The target is a density of 4.14 g/cm³ for Ti3AlC2 (P6_3/mmc), within 0.01 g/cm³. The setting to vary is strain along [0001] under uniaxial stress. Each run uses PET-MAD-S 1.6 in UPET. The settings at which a calculation may be performed are restricted to -1.5, 0, +1.5 and +3 %.

The search begins at 0 %. There the value is 4.22 g/cm³.

So far the result was too high. It is known that stretching a crystal usually lowers its density. That pointed to +3 % as the next setting. The run gave 4.14 g/cm³.

The target is met within the tolerance. That ends the search after two runs.